Which of 12 crystals of space group I-4 has a band gap of 1.25 eV, within 0.10 eV, is determined with HSE06 in VASP, the band gap being calculated for one candidate at a time. Values of the mean nearest-neighbour distance, obtained in earlier calculations, are given for each candidate in the following table.

| candidate | mean nearest-neighbour distance (Å) |
|---|---|
| GaAgHg2Te4 | 2.71 |
| CdCuAgI4 | 2.70 |
| Be2GeSnP4 | 2.23 |
| GaCuHg2Te4 | 2.66 |
| AlAu2BSe4 | 2.25 |
| SiPbO4 | 1.70 |
| Zn2GaPN4 | 1.78 |
| AlAg2BSe4 | 2.26 |
| ZnCuAgSnS4 | 2.37 |
| Al4SeC2S | 2.08 |
| Cu2ZnSnS4 | 2.34 |
| GaAuHg2Te4 | 2.71 |

For crystals of space group I-4, a larger mean nearest-neighbour distance has mostly been found together with a smaller band gap. The next candidate is chosen on this basis.

GaAgHg2Te4 is calculated first and yields 0.46 eV. As the value is too low, Cu2ZnSnS4 is calculated next, its mean nearest-neighbour distance being smaller at 2.34 Å. The result is 1.48 eV. Linear estimation from the last two results gives a mean nearest-neighbour distance of about 2.42 Å. The nearest remaining candidate, ZnCuAgSnS4 (2.37 Å), is calculated and gives 1.26 eV. The target is met by this crystal, so no further candidates are examined.